Target: a density of states near the Fermi level of 0.563 states/eV per atom for VMoN2 (P-6m2), within 0.020 states/eV per atom, set by thickness of a film with (11-20) faces. Runs use PBEsol in the unnamed plane-wave code. The accessible settings are limited to 4.2, 5.6, 7 and 8.4 Å.

Starting at 8.4 Å gives 0.440 states/eV per atom. With the first run at an extreme setting giving too low a value, the search can continue on one side only. It continues with 5.6 Å, which gives 0.685 states/eV per atom. The results at 5.6 Å and 8.4 Å bracket the target. A run at 7 Å, between them, gives 0.550 states/eV per atom. The result is within the tolerance, so the search stops here, after three runs.